For ZnCdO2 (P3m1), the share of Cd replaced by Mg is sought at which the bulk modulus equals 111 GPa to within 1 GPa. The calculations use PBE in the unnamed code. Only the settings 0, 33.3, 66.7 and 100 % are available for runs.

Starting at 0 %, the result is 103 GPa.

The first value, obtained at the extreme setting, falls short of the target. Only one side is left open, and the next run, with 66.7 %, gives 116 GPa.

A straight line through the last two runs reaches the target at about 41 %. The nearest setting available is 33.3 %, which gives 111 GPa.

This value meets the tolerance, and no further runs are needed.